# Matching a set ionisation energy within films that contain indium

The aim is to find, among 11 films that contain indium, one with an ionisation energy of 5.100 eV, within 0.040 eV. Candidates are calculated one by one with PBEsol in GPAW. All calculations start from structures previously relaxed with r2SCAN. The table lists the band gap of every candidate, taken from earlier calculations.

| candidate | crystal structure | film | band gap (eV) |
|---|---|---|---|
| InCl(001) | Cmcm | 11.3 Å | 1.72 |
| Ga3InSb2As2(11-20) | P3m1 | 8.6 Å | 1.09 |
| InSb(110) | zinc blende | 6.9 Å | 0.27 |
| Ga3In2As5(010) | Cm | 6.2 Å | 0.36 |
| NaInSe2(11-20) | R-3m | 9.9 Å | 0.90 |
| InTlS2(100) | I4/mcm | 3.9 Å | 1.41 |
| AlInAsP(100) | Pmn2_1 | 4.1 Å | 1.91 |
| AlIn2Sb3(010) | Imm2 | 6.8 Å | 0.28 |
| GaInAs2(11-20) | P3m1 | 6.2 Å | 0.89 |
| Al2InBi2As(010) | Cm | 4.5 Å | 1.30 |
| In2SbAs(11-20) | R3m | 6.7 Å | 0.34 |

Among films that contain indium, a larger band gap mostly goes with a higher ionisation energy, according to earlier results. The search uses this. The search starts with Ga3InSb2As2(11-20), which gives 4.829 eV. Too low. The next choice is InCl(001), whose band gap is larger at 1.72 eV. It yields 5.112 eV. This is the crystal sought, and the search ends.